# Searching crystals of four elements for a wanted minimum direct gap

Question for this entry: which of the 12 crystals of four elements reaches a minimum direct gap of 3.56 eV (within 0.20 eV)? Each candidate gets its own HSE06@PBE calculation in GPAW. The structures are not relaxed at this level. I took them from a PBE relaxation done beforehand. For each candidate I already have the mean atomic mass:

```
candidate,structure,mean atomic mass (u)
CsRbGeF6,P3m1,45.0
HfSi2SnO8,I-4m2,40.1
Ba2TaSbS6,R-3,77.0
Cs2NaInF6,Fm-3m,51.8
Na4GeCS6,Cm,30.7
Ba2TaBiO6,C2/m,76.1
Al2Ga4As3P3,Cm,54.2
Rb3BiSbCl9,P3m1,64.7
Ca2TaSbO6,I4/m,47.9
Na2SnPbI6,P4/m,113.3
NaBiSeS,I4_1md,85.8
Ba2NaLiP2,P-62m,61.1
```

Previous results for crystals of four elements link a higher mean atomic mass with a smaller minimum direct gap in most cases, and I choose the next candidate with that in mind.

The first candidate is Cs2NaInF6, and its minimum direct gap comes out as 7.48 eV.

To bring the value down I chose NaBiSeS, whose mean atomic mass of 85.8 u is higher. Its result is 1.19 eV.

Linear estimate: mean atomic mass about 73.0 u. Nearest remaining: Ba2TaBiO6, 76.1 u. Result: 3.75 eV.

This is within tolerance, so the search ends here after three runs.